Calculations with SevenNet-l3i5 in SevenNet tell us at which share of Sb replaced by Ge the lattice parameter a of AlGa3Sb4 (P-43m) equals 6.10 Å within 0.01 Å. The available runs use 0, 6.25, 12.5 and 25 %, and nothing lies in between.

We start at 12.5 % and obtain 6.12 Å. This is too high, and a single run does not show which way to go. A second run at 25 % gives 6.06 Å. Since 6.10 Å falls between the results of the adjacent settings 12.5 % and 25 %, and both lie outside the tolerance, no setting succeeds. The nearest is 12.5 % with 6.12 Å. A linear estimate puts the target at roughly 16.7 %.